# Reaching a chosen volume per atom in TaCrO4 (I4_1md) by adjusting the biaxial strain in the (110) plane

This work finds, by PBEsol calculations with VASP, the biaxial strain in the (110) plane for which the volume per atom of TaCrO4 (I4_1md) equals 10.82 Å³ to within 0.01 Å³. Runs are available at 0, +0.8, +1.6 and +2.4 % and at no intermediate values.

Starting from 0 %, the result is 10.76 Å³. The value so far is too low. Since stretching a crystal usually gives it more volume, the next run uses +1.6 % and gives 10.88 Å³. Next comes +0.8 %, the setting closest to the linear estimate of about +0.80 %. It gives 10.82 Å³. The result agrees with the target of 10.82 Å³ within the tolerance, and the search is complete.